## Candidates for a given effective hole mass from crystals of three elements

This search covers 9 crystals of three elements. The target is an effective hole mass of 1.84 mₑ, within 0.09 mₑ. PBE calculations in CP2K are run for one candidate at a time. The geometries used here come from an earlier relaxation with LDA. The minimum direct gap of each candidate is known from earlier calculations. The values are listed below.

```
candidate        minimum direct gap (eV)
Ga2AsP (Pm)                         1.20
GaAlSb2 (Cm)                        0.39
NbInO4 (Cmmm)                       2.10
Sc5GaN6 (P-62m)                     0.79
GaInS3 (Cm)                         1.32
LaLuO3 (P3m1)                       4.44
TaVO5 (Pm)                          1.34
AlIn3O6 (R3)                        2.05
HfWO5 (Pmn2_1)                      0.81
```

Among crystals of three elements, a larger minimum direct gap mostly goes with a larger effective hole mass. The search uses this rule to choose the next candidate.

The first candidate is Sc5GaN6. Its effective hole mass comes out as 0.38 mₑ. The target is higher than this result. A candidate with a larger minimum direct gap is therefore chosen. NbInO4, at 2.10 eV, gives 1.88 mₑ. The tolerance is met by this crystal. The search took two runs in total.